**ZnCd4HgS6 (Cm): setting the band gap by means of pressure**

At which pressure does ZnCd4HgS6 (Cm) attain a band gap of 1.714 eV, within a tolerance of 0.008 eV? Calculations with HSE06@PBE in GPAW 26.7.0 are used to answer this. The atomic positions and cell parameters were fixed at the result of a preceding relaxation with PBE. The set of admissible settings is restricted to 0, 1, 2, 3 and 4 GPa.

An initial calculation at 0 GPa yields 1.672 eV.

At the extreme setting used first, the computed value is too low. The remaining settings lie on a single side, and 1 GPa is taken next. It gives 1.716 eV.

The result matches the target within the tolerance, and the workflow stops after two runs.